## Finding the pressure that gives Se2C (rutile) a chosen band gap

For Se2C (rutile) we are looking for the pressure that gives a band gap of 1.44 eV, with a tolerance of 0.04 eV. The calculations use SCAN+rVV10 in VASP. Keep in mind that runs are possible only at 0, 1.5, 3, 4.5 and 6 GPa, and at no other setting.

The first run is at 6 GPa, and it gives 1.08 eV. Starting at the edge of the available settings gave a value below what we want. Nothing lies past that edge, so the search can only continue inward, with 3 GPa. That run gives 1.52 eV.

Since the results at 3 GPa and 6 GPa fall on opposite sides of the target, we go to 4.5 GPa, between the two. That gives 1.30 eV. The target lies between the results for 3 GPa and 4.5 GPa, which are neighbouring settings, but neither result is within the tolerance. The closest is 3 GPa, with 1.52 eV. A straight line between the two results reaches 1.44 eV at about 3.5 GPa.